For Sn (diamond) I look for the pressure at which the lattice parameter a comes to 6.453 Å, within 0.004 Å, using r2SCAN+rVV10 calculations in VASP. Keep in mind that the only settings I am able to compute are 0, 0.5, 1, 1.5 and 2 GPa.

At 0 GPa I obtain 6.536 Å.

Since the value is too high and pressure usually shortens the lattice parameters, I shift to 0.5 GPa. The result there is 6.513 Å.

The linear estimate from the last two runs is about 1.80 GPa. The nearest setting I can use is 2 GPa, and there I obtain 6.450 Å.

At 2 GPa, with 6.450 Å, the target of 6.453 Å is met after three runs.